### Tuning the density of CdBiS2Cl (Pnma) by changing the biaxial strain in the (100) plane

In this example, the question is at which biaxial strain in the (100) plane the density of CdBiS2Cl (Pnma) reaches 6.15 g/cm³, within 0.01 g/cm³. To answer it, we run calculations with PBEsol in VASP. Keep in mind that runs can only be done at the following settings: -3, -2, -1 and 0 %.

Starting at 0 %, the result is 6.02 g/cm³. So far the value is too low. Since stretching a crystal usually lowers its density, the next setting should lie on the side this points to, so we try -2 %. It gives 6.12 g/cm³. Next, we draw a straight line through the last two points. It meets the target near -2.6 %, so we run at -3 %, the closest setting, and get 6.16 g/cm³. Here the result matches the target of 6.15 g/cm³ within the tolerance, and the search ends.